At what biaxial strain in the (001) plane does the density of SiSn3O8 (Immm) reach 6.093 g/cm³, within 0.010 g/cm³? Calculations with MACE-MPA-0 in MACE were used to find out. Calculations are available only at the following settings: 0, +0.75, +1.5 and +2.25 %.

Starting from +0.75 %, the first result is 6.159 g/cm³. The value so far is too high. Since stretching a crystal usually lowers its density, the next setting to try is +2.25 %, which gives 6.024 g/cm³. A straight line through the last two runs reaches the target at about +1.48 %. The nearest available setting is +1.5 %, which gives 6.091 g/cm³. That is close enough to the target of 6.093 g/cm³, and the search ends.